For LiCoO2 (R-3m), I searched for the biaxial strain in the (0001) plane that sets its minimum direct gap to 2.461 eV, within 0.005 eV, using PBEsol+U in the unnamed plane-wave code. The atomic positions and cells had been relaxed with PBE before I ran these calculations. I could only run the calculations at 0, +1, +2 and +3 %, so the answer has to come from those settings.

At 0 %, the result is 2.535 eV.

At the edge of the available range, the first setting gives a value above the target. The search is thus restricted to one side. Setting +1 % is tried next and yields 2.500 eV.

Drawing a straight line through the last two results, I expect the target near +2.1 %. I ran the closest available setting, +2 %, and got 2.464 eV.

That is close enough to the target of 2.461 eV, so the search ends after three runs.